The exercise asked which of 14 crystals with the rock-salt structure had a Young's modulus of 83.4 GPa, within 10.0 GPa. The Young's modulus was calculated with PBE in SIESTA, one candidate at a time.

The table below lists the mean nearest-neighbour distance of each candidate, taken from earlier calculations.

| candidate | mean nearest-neighbour distance (Å) |
|---|---|
| ZrC | 2.357 |
| CdO | 2.373 |
| TaC | 2.241 |
| YBi | 3.163 |
| YN | 2.455 |
| ZrAs | 2.737 |
| GaAs | 2.714 |
| SrSe | 3.157 |
| ScP | 2.657 |
| KH | 2.853 |
| LiCl | 2.588 |
| GaN | 2.145 |
| BaSe | 3.341 |
| YAs | 2.913 |

For crystals with the rock-salt structure, earlier results indicated that a larger mean nearest-neighbour distance mostly went with a lower Young's modulus. We used this to choose among the candidates.

For the first candidate, TaC, the calculation gave 540.8 GPa. Being too high, the result led to the choice of BaSe, a crystal with a larger mean nearest-neighbour distance of 3.341 Å, which yielded 54.5 GPa. From the last two results, a linear estimate gave a mean nearest-neighbour distance of about 3.276 Å. Of those not yet calculated, YBi was nearest at 3.163 Å. It gave 79.0 GPa. The value was close enough to 83.4 GPa, and the search stopped with this crystal.